## The biaxial strain in the (001) plane that gives MgF2 (rutile) a chosen mean nearest-neighbour distance

Calculations with CHGNet 0.3.0, run in the chgnet package, were used to find the biaxial strain in the (001) plane that brings the mean nearest-neighbour distance of MgF2 (rutile) to 1.9825 Å, allowing a deviation of 0.0040 Å. Calculations for this entry are available only at -3, -2, -1 and 0 %.

The first run, at −3 %, gives 1.9558 Å. So far the result is too low. It is known that stretching a crystal usually moves its atoms apart, so −2 % is the natural next step, and it gives 1.9719 Å. By a linear estimate from the last two runs, the target should lie near −1.3 %. Using the closest available setting, −1 %, gives 1.9905 Å. Although −2 % and −1 % are adjacent settings whose results enclose the target of 1.9825 Å, neither falls within the tolerance, so the search finds no match. Of the two, −1 % comes closest at 1.9905 Å. A linear interpolation between them suggests the target would be reached near −1.4 %.